To find the strain along [100] under uniaxial stress that brings the volume per atom of Mo2N (I4_1/amd) to 11.818 Å³, within a tolerance of 0.001 Å³, a sequence of PBEsol calculations was run with Quantum ESPRESSO. Calculations are available only at -0.75, 0, +0.75 and +1.5 %, so the answer has to be drawn from these settings.

The first run, at 0 %, gives 11.741 Å³. The result so far was too low, and since stretching a crystal usually gives it more volume, the next run used +0.75 %, which gave 11.818 Å³. The search is complete after two runs: +0.75 % gives 11.818 Å³, which meets the target.